The strain along [001] under uniaxial stress at which GaAs (zinc blende) reaches a target mean nearest-neighbour distance

At which strain along [001] under uniaxial stress does GaAs (zinc blende) have a mean nearest-neighbour distance of 2.506 Å, within 0.001 Å? We answer this question with GFN1-xTB calculations in tblite 0.8.0. For this question, the available settings are -1.5, 0, +1.5 and +3 %, and we cannot compute any values in between.

At 0 %, our first run yields 2.501 Å. So far the result is too low. We know that stretching a crystal usually moves its atoms apart. This points to +1.5 %, which yields 2.506 Å. The result falls within the tolerance, so no further run is needed.